This section searches for the biaxial strain in the (0001) plane that gives Al5GaAs3P3 (P3m1) a minimum direct gap of 1.358 eV, with a tolerance of 0.030 eV. All runs use PBEsol, as implemented in VASP 6.6.1. Calculations are available only at -2, -1, 0, +1 and +2 %.

The first run, at 0 %, gives 1.463 eV. The value is above the target. Since a single run gives no direction, a second run follows at +2 %, with 1.161 eV. From a linear estimate through the last two points, the target lies at about +0.7 %. The run at the nearest available setting, +1 %, gives 1.355 eV. The target value 1.358 eV is reached within the tolerance, which ends the search.